Exercise: adjusting the pressure to set the density of Ni4GeSn (P-6m2)

At what pressure does the density of Ni4GeSn (P-6m2) reach 9.48 g/cm³, to within 0.02 g/cm³? We answer this with calculations using r2SCAN in VASP 6.6.1. Calculations are possible at 0, 2.5, 5 and 7.5 GPa, but not at any setting in between.

A first run at 0 GPa yields 9.35 g/cm³. The value so far is too low. Since pressure raises the density, the next setting should be 2.5 GPa, which gives 9.47 g/cm³. That is within the tolerance, so the search finishes after two runs.